Finding the share of Te replaced by S at which PtTe2 (single layer) reaches a wanted lattice parameter a

This search targets a lattice parameter a of 3.759 Å (within 0.020 Å) for PtTe2 (single layer), varying the share of Te replaced by S. All runs use PBE in VASP. Runs can be performed at 0, 37.5, 50, 75 and 100 %, but not at any intermediate setting.

At 75 %, the first result is 3.656 Å.

That is below the target. A second run, at 100 %, gives 3.571 Å and shows the direction.

The last two runs suggest, on a straight line, a setting of about 45 %. We use 50 % and get 3.764 Å.

This is within the tolerance, so the search ends here after three runs.